This example asks at which biaxial strain in the (001) plane the volume per atom of Ta6AlAg (Pm-3) equals 17.07 Å³, to within 0.03 Å³. We answer it by calculations in VASP with LDA. Calculations are available only at the following settings: -0.75, 0, +0.75 and +1.5 %.

The search begins at 0 %, where the result is 16.89 Å³.

The value so far is too low. Since stretching a crystal usually gives it more volume, the next setting should lie on the side this indicates, so we try +1.5 %. It gives 17.23 Å³.

A straight line through the last two runs reaches the target at about +0.79 %. The nearest available setting is +0.75 %, which gives 17.06 Å³.

This lies close enough to the target, and we stop here.